Calculations with PBE in FLEUR were run to find the biaxial strain in its plane that brings the band gap of SnSb2Te4 (single layer) to 0.484 eV, within 0.007 eV. With PBEsol, the crystal structures had been relaxed prior to the calculations reported here. Only the following settings are available for the runs: -1, 0, +1 and +2 %.

The first run, at 0 %, gives 0.599 eV.

This is above the target, and one run does not show which way to go, so a second run is made at +1 %. It gives 0.573 eV.

Since the last step did not go far enough, +2 % is tried next, giving 0.480 eV.

The target of 0.484 eV is met within the tolerance, and no further runs are needed.

An interpolation between the runs places exactly 0.484 eV at about +1.96 %.